At what pressure does the volume per atom of Si3Sn2C (P3m1) equal 21.43 Å³ to within 0.20 Å³? This is determined by PBE calculations in CP2K. The set of permitted settings is restricted to 0, 2, 4 and 8 GPa.

Starting at 0 GPa, the result is 22.02 Å³. The setting 4 GPa is chosen next, since the value so far is too high and pressure lowers the volume per atom. The calculation at 4 GPa gives 20.72 Å³. A straight line through the two most recent runs puts the target at roughly 1.8 GPa. The next run uses 2 GPa, the closest possible setting, and yields 21.33 Å³. The result lies within the tolerance, so the search ends here.